The biaxial strain in the (001) plane at which W3MoTe2Se6 (Pm) has a volume per atom of 21.01 Å³ (tolerance 0.03 Å³) is determined from a series of SevenNet-l3i5+D3(BJ) calculations with SevenNet. Calculations are available only at -2.4, -1.6, -0.8 and 0 %.

Run 1: 0 %, result 21.20 Å³. The result is too high. The next setting, -1.6 %, was taken on the side indicated by the fact that stretching a crystal usually gives it more volume. It gave 20.78 Å³. A straight line through the last two runs reaches the target at about -0.72 %. The nearest available setting is -0.8 %, which gives 21.00 Å³. This satisfies the tolerance for the target value 21.01 Å³, and the search ends after three runs.